How to set the biaxial strain in the (010) plane so that GaIn3Sb2As2 (Cm) reaches a chosen density

To find the biaxial strain in the (010) plane that brings the density of GaIn3Sb2As2 (Cm) to 5.71 g/cm³ (within 0.01 g/cm³), I ran a series of PBEsol calculations with Quantum ESPRESSO. The choice is limited to -1.2, 0, +1.2 and +2.4 %, so any answer has to be one of those.

Starting at 0 %, the run gives 5.63 g/cm³. At this point the result is too low. The physics helps here: stretching a crystal usually lowers its density. So -1.2 % is the sensible next step, and it returns 5.71 g/cm³. -1.2 % is the answer, with 5.71 g/cm³, reached in two runs.